The question addressed was at what thickness of a film with (100) faces the surface energy of Zr2Ti2NbN5 (C2/m) would be 3.02 J/m², with a tolerance of 0.01 J/m². It was answered by a series of PBEsol calculations in SIESTA. The calculations were restricted to 4.5, 8.9, 13.4 and 17.9 Å, and no other settings were available.

The search began at 17.9 Å, where the result was 2.91 J/m². Because the opening run sat at an extreme of the range and its result fell short of the target, the search continued from the one side left open. Setting 8.9 Å was tried next and yielded 2.96 J/m².

The change was in the right direction but insufficient, so the setting was moved on to 4.5 Å, which gave 3.03 J/m². This met the target of 3.02 J/m² within the tolerance, and no further runs were made.